The pressure required for the minimum direct gap of Cd4HgSe4S (R3m) to reach 0.42 eV, within a tolerance of 0.01 eV, is located by a series of PBE runs in SIESTA. The search was confined to the discrete settings 0, 2, 4 and 6 GPa.

At 0 GPa, a value of 0.25 eV is obtained. The value from the first run at an extreme setting was found to be too low, which left settings on one side only. 2 GPa was taken next and gave 0.31 eV. From a straight line through the two most recent results, the target is expected at about 5.7 GPa. At 6 GPa, the nearest available setting, 0.42 eV is obtained. With this value, the target of 0.42 eV is reached within the tolerance after three runs, and the search was stopped.